The question is which of 15 crystals of space group P-6m2 reaches a density of 12.814 g/cm³ to within 0.500 g/cm³. Candidates are calculated one after another with PBE in VASP.

Below is the known mean atomic mass of every candidate.

```
candidate  mean atomic mass (u)
AlGaAsN                      46
Mg2ZnO3                      27
ScAl2Sb3                     77
AlCu6Rh                      64
TaMo4CN4                     63
Co4SnP                       64
LiHfGa                       85
Al2NiAg                      55
Ta2W3N5                      98
Hf2Ta2CN3                    97
Ti6NbCrC4                    40
GaSb2P3                      68
TiCo6Mo                      62
VIr6Re                      174
Li2TiZnO4                    24
```

Within crystals of space group P-6m2, the mean atomic mass and the density have so far tended to rise together, those with a higher mean atomic mass mostly having a higher density. This informs the selection.

The first candidate is ScAl2Sb3, and its density comes out at 5.233 g/cm³. Too low. Moving to a higher mean atomic mass, the search takes Ta2W3N5, whose mean atomic mass is 98 u, and obtains 15.401 g/cm³. On a linear estimate the target corresponds to a mean atomic mass of about 93 u. Among those left, Hf2Ta2CN3 lies closest with 97 u. Its result is 13.894 g/cm³. The result exceeds the target. The next candidate therefore has a lower mean atomic mass: LiHfGa (85 u), which gives 8.260 g/cm³. After four runs, the search was stopped. The selection rule, applied to the data collected, places the required mean atomic mass between 85 u and 97 u. No untried candidate lies within these bounds. Nearest result: Hf2Ta2CN3, with 13.894 g/cm³.